Picking out one of the crystals that contain sulfur by its density

So here's the problem: of 12 crystals that contain sulfur, which one has a density of 6.878 g/cm³, to within 0.200 g/cm³? We'll compute the density one candidate at a time, with r2SCAN+rVV10 in the unnamed code.

We start with the mean atomic mass, which is known for all of them.

| candidate | structure | mean atomic mass (u) |
|---|---|---|
| CrAl3Cd2S8 | R-3m | 43.87 |
| Ge2SeS | P1 | 64.07 |
| WS2 | P6_3/mmc | 82.65 |
| NbMo3S8 | Imm2 | 53.10 |
| HgSO4 | Pmn2_1 | 49.44 |
| TaWSe2S2 | P3m1 | 97.81 |
| ZnBe3TeSe2S | Cm | 51.25 |
| TaCu3S4 | P-43m | 62.48 |
| CsY2CuS4 | Cmcm | 62.81 |
| ZnSO4 | F-43m | 26.91 |
| WS3 | P4/nmm | 70.00 |
| WMoTeS3 | P2_1/m | 83.93 |

The choice is guided by earlier results for crystals that contain sulfur, in which a higher mean atomic mass mostly came with a higher density. Let's begin with HgSO4. Its density is 6.532 g/cm³. Since that's too low, we look for a higher mean atomic mass. For NbMo3S8 the mean atomic mass is 53.10 u, and the result is 4.803 g/cm³. Against what the rule of thumb suggests, NbMo3S8 takes us further from the target, which shows the mean atomic mass isn't the whole story. Since that's too low, we look for a higher mean atomic mass. For WS3 the mean atomic mass is 70.00 u, and the result is 4.023 g/cm³. The rule of thumb doesn't hold for WS3: the result got further from the target, so other things matter besides the mean atomic mass. Since that's too low, we look for a higher mean atomic mass. For WMoTeS3 the mean atomic mass is 83.93 u, and the result is 6.906 g/cm³. This is close enough to the target of 6.878 g/cm³, so the search can stop with this crystal.